Among 8 crystals of space group Pmm2 that contain phosphorus, we look for a minimum direct gap of 2.029 eV, give or take 0.050 eV. The candidates are calculated one after another using G0W0@PBE in VASP. All calculations start from structures relaxed earlier with r2SCAN. Below, each candidate is listed with its mean atomic mass, which we already know.

```
candidate   mean atomic mass (u)
AlIn3As2P2                  72.9
Al3InAsP3                   45.5
AlGa3SbP3                   56.4
Al3InSbP3                   51.3
GaIn3As2P2                  78.2
AlInSbP                     73.6
AlInAsP                     61.9
AlGa5As4P2                  61.4
```

For crystals of space group Pmm2 that contain phosphorus, earlier results suggest a simple guide: a higher mean atomic mass usually comes with a smaller minimum direct gap.

1. First up is AlGa3SbP3. Its minimum direct gap is 1.392 eV.
2. Too low. We move to Al3InAsP3, whose mean atomic mass is lower at 45.5 u, and get 2.146 eV.
3. That is too high, so the next candidate should have a higher mean atomic mass: Al3InSbP3, with 51.3 u. It gives 1.560 eV.

After three runs, the search ends without a match. Judging by the results so far and the rule that guided the search, the crystal we want should have a mean atomic mass between 45.5 u and 51.3 u, but none of the untried candidates falls in that range. The closest result came from Al3InAsP3, at 2.146 eV.